**Search among crystals of space group I-42m for a given effective electron mass**

Of 8 crystals of space group I-42m, the one whose effective electron mass equals 2.746 mₑ to within 0.040 mₑ is to be identified. Calculations are done singly, with AM05 using SIESTA 5.4.2.

From previous calculations, the following values of the band gap are known for the candidates.

```
candidate   band gap (eV)
AlCd2AgTe4          0.982
Al2GaBN4            2.994
LiAlCd2Te4          1.693
KLaZr2O6            3.604
AlCd2CuTe4          0.912
AlCd2AuTe4          0.494
NaAlCd2Te4          1.273
KLaTi2O6            1.898
```

For crystals of space group I-42m, previous results indicate that the effective electron mass is mostly larger when the band gap is larger. This is used to order the candidates. Starting with AlCd2AuTe4, the result was 0.053 mₑ. As the value is too low, the search moved to a larger band gap, choosing KLaZr2O6 (3.604 eV). The calculation gave 2.721 mₑ. This identifies the crystal in question, and no further candidates were examined.